The task is to pick out, from 8 crystals of space group R3m that contain nitrogen, a crystal whose Fermi velocity is 6.629 ×10⁵ m/s within 0.100 ×10⁵ m/s. Each candidate is calculated in turn with PBEsol, using Quantum ESPRESSO. The crystal structures were relaxed beforehand with a different method, PBE.

The mean atomic mass of each candidate is already known and is listed below.

```
candidate  mean atomic mass (u)
HfWCN                      97.1
NbCrCN                     42.7
AlGaAsN                    46.4
HfNbCN                     74.4
TiCrCN                     31.5
ZrNbCN                     52.5
HfTiBN                     62.8
TaNbCN                     75.0
```

What helps here is that, for crystals of space group R3m that contain nitrogen, earlier results show a higher mean atomic mass mostly going with a higher Fermi velocity. I picked candidates on that basis. I started with TaNbCN, which gave 7.724 ×10⁵ m/s. Too high, so the search moved to a lower mean atomic mass. The next candidate, HfTiBN with 62.8 u, gave 4.167 ×10⁵ m/s. From the two latest results, a straight line suggests a mean atomic mass of roughly 71.2 u. Among the remaining candidates, HfNbCN is closest with 74.4 u. Its result was 6.587 ×10⁵ m/s. Since that is close enough to 6.629 ×10⁵ m/s, this crystal is the one the search was meant to find, and the search ends after three runs.